I ask which of 13 crystals that contain oxygen has a longitudinal speed of sound of 8.709 km/s, within 0.100 km/s, and calculate the longitudinal speed of sound for one candidate at a time with rigid-ion Morse in LAMMPS.

The volume per atom of each candidate is known from earlier calculations and is listed below.

```
candidate            volume per atom (Å³)
SiGe2SnO8 (Immm)                    9.809
Ba3Zr2SnO9 (Cmmm)                  14.534
Sr2ZrTiO6 (P4/m)                   13.153
Zr2TiSiO8 (C2/m)                   11.052
ZnGeO3 (R-3)                        9.727
Li8SnO6 (P6_3cm)                   10.099
Sr2ZrTiO6 (P4/mbm)                 13.111
ZrO2 (Pca2_1)                      11.414
Ca2ZrTiO6 (P4/mmm)                 12.840
BaLi2O2 (I4_1/amd)                 16.267
Ba3Ti2SnO9 (P4/mmm)                13.239
Mg2ScAl3O8 (R-3m)                  10.096
SnSiO4 (Pmma)                      22.393
```

The choice is guided by a trend seen earlier for crystals that contain oxygen. Where the volume per atom is larger, the longitudinal speed of sound is mostly lower.

Sr2ZrTiO6 (P4/mbm) comes first and gives 7.515 km/s.

That is too low, so I turn to a crystal with a smaller volume per atom: Mg2ScAl3O8, whose volume per atom is 10.096 Å³. It gives 9.190 km/s.

From the last two results, a straight line points to a volume per atom of about 10.962 Å³. I take Zr2TiSiO8, whose volume per atom of 11.052 Å³ is the closest remaining, and get 9.398 km/s.

Contrary to the rule of thumb, Zr2TiSiO8 lands further from the target. The volume per atom evidently does not decide everything, and the search goes on. Since the result lies above the target, I choose a candidate with a larger volume per atom. It is Ca2ZrTiO6 (12.840 Å³), and the result is 8.691 km/s.

So this is the crystal the search was meant to find.